Search over pressure for a target volume per atom of CuI (zinc blende)

The aim was to find the pressure at which the volume per atom of CuI (zinc blende) reached 24.737 Å³, within 0.200 Å³. Each run was a PBE+D3 calculation in SIESTA. Only 0, 2, 4 and 8 GPa were available as settings for the runs.

At 4 GPa, the first result was 26.098 Å³. The value so far was too high. Since pressure lowers the volume per atom, the next run used 8 GPa, which gave 24.639 Å³. Since this lay within the tolerance, the search was complete. Between the runs, interpolation gave about 7.73 GPa as the setting for exactly 24.737 Å³.